Question: what pressure gives VRuBi2O6 (P4/mmm) a lattice parameter c of 3.922 Å, within 0.004 Å? Runs at several settings with PBEsol in VASP answer it. Possible runs are restricted to the settings 0, 4, 8 and 12 GPa.

A first calculation at 0 GPa gives 3.984 Å. The value so far is too high. Since pressure usually shortens the lattice parameters, the next setting should lie on the side that corrects this, so the next run uses 8 GPa. It gives 3.922 Å. This is within the tolerance, so the search stops here.